We searched for the share of Cl replaced by Br that gave Ca2AsCl (P3m1) a lattice parameter a of 4.3960 Å, within 0.0020 Å. The calculations used PET-OMat-S in UPET 0.3.1. The answer had to come from runs at 0, 33.3, 66.7 and 100 %. Those were the only settings allowed.

A first run at 0 % came out at 4.3829 Å.

The first run had used the setting at one end of the range. Its result was too low. Only settings on one side were left. The next was 33.3 %. It gave 4.3952 Å. The result was close enough to the target of 4.3960 Å. The search ended after two runs.